### Searching crystals of two elements for a given density of states near the Fermi level

Task: search 9 crystals of two elements for a density of states near the Fermi level of 0.18 states/eV per atom within 0.02 states/eV per atom, running optB88-vdW in Quantum ESPRESSO for one candidate at a time. Structures: relaxed with r2SCAN before the calculations reported here. The candidates, with their known mean atomic mass:

```
candidate	structure	mean atomic mass (u)
GePb	zinc blende	139.91
Hf2Ge	I4/mcm	143.20
Al3Ru2	I4/mmm	56.62
Pt2Mo	Immm	162.04
Ge7Sn	P-43m	78.39
InSe	I4/mmm	96.90
GeSn	zinc blende	95.67
PtIr7	Fmm2	192.58
Ge7C	P-43m	65.05
```

For crystals of two elements, earlier results show that those with a higher mean atomic mass mostly have a higher density of states near the Fermi level, so the choice follows mean atomic mass. The first candidate is GeSn, with a density of states near the Fermi level of 0.05 states/eV per atom. Too low, so the next pick has a higher mean atomic mass: GePb, 139.91 u, giving 0.18 states/eV per atom. This is the crystal sought, found after two runs.